Target formation energy within crystals of four elements

Goal: find which of 14 crystals of four elements has a formation energy of -1.2674 eV/atom, within 0.1000 eV/atom. The formation energy is calculated for one candidate at a time with SevenNet-0 in SevenNet. Earlier calculations give the mean nearest-neighbour distance of every candidate:

| candidate | mean nearest-neighbour distance (Å) |
|---|---|
| BaCaHf2O6 (Fm-3m) | 2.2498 |
| BaHfFe2Si2 (P4mm) | 2.5433 |
| Si3Ge8Sn6C3 (Pm) | 2.3036 |
| ZrHf2Pb3O9 (Cmmm) | 2.1998 |
| Ba2ZrHfO6 (P4/mmm) | 2.2791 |
| Ca4SbAsSe (P3m1) | 2.9639 |
| InCuSeS (Cc) | 2.3996 |
| Ti2NiSe2S2 (C2/m) | 2.4408 |
| AlGaIn2Se6 (P-6m2) | 2.6013 |
| Sn4Pb2Te3Se3 (P2/m) | 3.0915 |
| LaYSi2O7 (C2) | 1.7694 |
| ZrHfGeO6 (P3m1) | 2.0910 |
| BaSc2HfO6 (P4/mmm) | 2.1510 |
| ZrHfPb2O6 (R3m) | 2.1308 |

The choice follows earlier results for crystals of four elements: those with a larger mean nearest-neighbour distance mostly have a higher formation energy as well. A first calculation for BaCaHf2O6 gives -3.3464 eV/atom. Since the value is too low, Ca4SbAsSe is tried next for its larger mean nearest-neighbour distance of 2.9639 Å. It gives -1.2274 eV/atom. That matches the target of -1.2674 eV/atom within the tolerance. Search done after two runs.